At which strain along [0001] under uniaxial stress does the band gap of Bi2TeSe2 (R-3m) reach 0.61 eV, within 0.01 eV? This was determined with rev-vdW-DF2 calculations in Quantum ESPRESSO. At 0, +1.2, +2.4 and +3.6 %, and at no other setting, runs could be performed.

A value of 0.57 eV is obtained in the first run, at 0 %. Here the opening run sat at a limit of the range and came out too low. The search therefore turns to the remaining side, where +2.4 % gives 0.69 eV. Next, +1.2 % is chosen as the available setting nearest to +0.8 %, where a straight line through the last two results meets the target. It gives 0.63 eV. Between the adjacent settings 0 % and +1.2 % the results enclose 0.61 eV without either lying within the tolerance. A linear estimate between them gives about +0.8 %. The closest of the computed results is 0.63 eV, obtained for +1.2 %.